## Selecting a crystal from crystals that contain platinum by its density of states near the Fermi level

The aim of this numerical experiment is to find, among 12 crystals that contain platinum, one whose density of states near the Fermi level is 0.496 states/eV per atom within 0.040 states/eV per atom. The density of states near the Fermi level is calculated with PBE in Quantum ESPRESSO, one candidate at a time. For each candidate, the volume per atom is already known from previous calculations, as the table shows.

<table>
<tr><th>candidate</th><th>structure</th><th>volume per atom (Å³)</th></tr>
<tr><td>ZnGa2Pt</td><td>P-3m1</td><td>18.17</td></tr>
<tr><td>AuPt</td><td>CsCl type</td><td>16.74</td></tr>
<tr><td>FePt</td><td>CsCl type</td><td>14.27</td></tr>
<tr><td>NbPtIrW5</td><td>Pmm2</td><td>16.10</td></tr>
<tr><td>PtRh3</td><td>P-6m2</td><td>14.55</td></tr>
<tr><td>PtIrSi2</td><td>P2_1/m</td><td>14.90</td></tr>
<tr><td>AuPt7</td><td>Fm-3m</td><td>15.82</td></tr>
<tr><td>FePtP</td><td>P-62m</td><td>13.99</td></tr>
<tr><td>FeCo2Pt</td><td>Heusler</td><td>12.69</td></tr>
<tr><td>PtRu2W</td><td>Heusler</td><td>14.98</td></tr>
<tr><td>Pt2Bi</td><td>P4/nmm</td><td>20.09</td></tr>
<tr><td>PtIr6</td><td>R-3m</td><td>14.63</td></tr>
</table>

For crystals that contain platinum, earlier results indicate that a larger volume per atom mostly comes with a lower density of states near the Fermi level, so the next candidate is picked accordingly.

We begin with PtRu2W, and the calculation gives 1.079 states/eV per atom.

To bring the value down toward the target, a crystal with a larger volume per atom is chosen next: AuPt, at 16.74 Å³, which gives 0.757 states/eV per atom.

The straight line through the last two results hits the target near 18.17 Å³ in volume per atom. Of the crystals left, ZnGa2Pt is nearest, with 18.17 Å³. It comes out at 0.460 states/eV per atom.

This lies within the tolerance around the target of 0.496 states/eV per atom, so this crystal is the one sought, found after three runs.